**CeCo2Si2 (I4/mmm): adjusting biaxial strain in the (001) plane to reach a set strain normal to the plane**

This search aimed to find the biaxial strain in the (001) plane that brings the strain normal to the plane of CeCo2Si2 (I4/mmm) to 1.097 %, within 0.200 %. All runs used r2SCAN+SOC in the unnamed plane-wave code. The possible settings were -2, -1, +1 and +2 %, and runs were restricted to these.

The search began at +1 %. The result was -1.004 %.
Because a crystal that is stretched in a plane usually gets thinner across it and the last result was too low, the next setting followed directly: -2 %. Its run gave 2.124 %.
The last two runs, joined by a straight line, pointed to about -1.0 %. The next run was at -1 %, the nearest available setting, and gave 1.022 %.
The target was met at -1 % with 1.022 %.